Search for the biaxial strain in the (001) plane that brings the in-plane stress of Si3N4 (Fd-3m) to -4.235 GPa, within 1.000 GPa, using PBEsol calculations in Quantum ESPRESSO. We are restricted to -1.6, -0.8, +0.8 and +1.6 %. Any other setting cannot be run.

The first calculation, at +1.6 %, comes out at 8.846 GPa. As the value is too high and more stretching needs more tensile stress, the search moves to -0.8 %. This gives -4.910 GPa. That meets the target of -4.235 GPa within tolerance. No further runs needed.